**Effect of strain along [0001] under uniaxial stress on the mean nearest-neighbour distance of Si5SnC6 (P3m1)**

At which strain along [0001] under uniaxial stress does the mean nearest-neighbour distance of Si5SnC6 (P3m1) equal 1.8711 Å, within 0.0020 Å? The question is answered by SevenNet-l3i5 calculations in SevenNet. The admissible settings for a run are limited to -4.5, -3, -1.5 and 0 %.

A first calculation at 0 % gives a value of 1.9094 Å.

At this stage the result was too high. It is known that stretching a crystal usually moves its atoms apart. Accordingly, the search moved to -1.5 %, where the calculated value was 1.8959 Å.

The straight line through the two most recent points crosses the target at about -4.3 %. A run at -4.5 %, the nearest available setting, gives 1.8710 Å.

This result lies within the tolerance, and the search ended.